At which strain along [1-100] under uniaxial stress does the mean nearest-neighbour distance of MgZn5O6 (P3m1) reach 1.9701 Å, within 0.0005 Å? Calculations with rigid-ion Morse in LAMMPS 22 Jul 2025 are used to answer this question. Calculations are available only at the following settings: -3, -1.5, 0, +1.5 and +3 %.

An initial run is made at +1.5 %, and it gives 1.9674 Å. It is well established that stretching a crystal usually moves its atoms apart. As the current result was too low, the setting +3 % was the sensible next choice, and it returned 1.9700 Å. The value is acceptably close to 1.9701 Å, and no further runs are required.